# Ga2SbAs (P3m1): setting the density by share of Ga replaced by Al

Calculations with r2SCAN, run in VASP, are used to find the share of Ga replaced by Al at which Ga2SbAs (P3m1) has a density of 5.21 g/cm³ to within 0.07 g/cm³. The available settings are limited to 0, 12.5, 50, 75 and 100 %.

A first run at 100 % yields 3.99 g/cm³. The search began at one end of the range, where the value came out too low. Moving to the only side left, 50 % gives 4.69 g/cm³.

The straight line through the two most recent runs meets the target at about 13 %. At 12.5 %, the nearest setting, the result is 5.22 g/cm³. This is within the tolerance, so the search ends.

The complete set of runs, listed in the order performed, is as follows.

| share replaced (%) | density (g/cm³) |
|---|---|
| 100 | 3.99 |
| 50 | 4.69 |
| 12.5 | 5.22 |